Target: a Fermi velocity of 4.57 ×10⁵ m/s, within 0.10 ×10⁵ m/s, among 8 crystals with the Heusler structure that contain nickel. Each candidate is calculated separately with PBEsol in GPAW. All structures come from an earlier relaxation with PBE.

Here is the known mean atomic mass for every candidate:

| candidate | mean atomic mass (u) |
|---|---|
| In2NiSn | 102 |
| MnTlNi2 | 94 |
| MnInNi2 | 72 |
| NiCu2Sn | 76 |
| NiAg2Sn | 98 |
| InNi2Sn | 88 |
| MnGaNi2 | 61 |
| MnNi2Sn | 73 |

Earlier results for crystals with the Heusler structure that contain nickel show that those with a higher mean atomic mass mostly have a higher Fermi velocity as well. That guides which candidate to try.

Candidate 1 is NiAg2Sn, with a Fermi velocity of 5.89 ×10⁵ m/s.

That's too high, so next is a crystal with a lower mean atomic mass: InNi2Sn, at 88 u. It gives 7.70 ×10⁵ m/s.

With InNi2Sn, the result moved off target despite its mean atomic mass. The search goes on. As the value exceeds the target, the next candidate is chosen with a lower mean atomic mass. This is MnGaNi2 (61 u), which yields 4.18 ×10⁵ m/s.

That's too low, so next is a crystal with a higher mean atomic mass: MnInNi2, at 72 u. It gives 4.54 ×10⁵ m/s.

That is the one. Finished after four runs.